### Identifying a crystal of suitable Debye temperature among crystals of three elements

Among 9 crystals of three elements, the aim is to find one whose Debye temperature equals 958.10 K to within 10.00 K. Candidates are calculated one after another with PBE in GPAW.

Earlier calculations provide the mean nearest-neighbour distance for all candidates. These values are collected below.

| candidate | structure | mean nearest-neighbour distance (Å) |
|---|---|---|
| Zn2TeSe | P3m1 | 2.53 |
| HfNF | Pmn2_1 | 2.12 |
| ZnHgS2 | P6_3mc | 2.42 |
| Hg4Te3S | P-43m | 2.74 |
| ZnCdTe2 | P3m1 | 2.72 |
| BaRuO3 | cubic perovskite | 2.19 |
| MgSiO3 | R3c | 1.83 |
| CaMoO3 | cubic perovskite | 2.14 |
| SnPbTe2 | P4/mmm | 3.24 |

Within crystals of three elements, earlier results link a larger mean nearest-neighbour distance to a smaller value of Debye temperature in most cases. The candidates are chosen accordingly. The calculation for Hg4Te3S, taken first, yields 131.17 K. Too low a value calls for a smaller mean nearest-neighbour distance, so MgSiO3 (1.83 Å) follows. It gives 957.91 K. This crystal fulfils the condition, which concludes the search.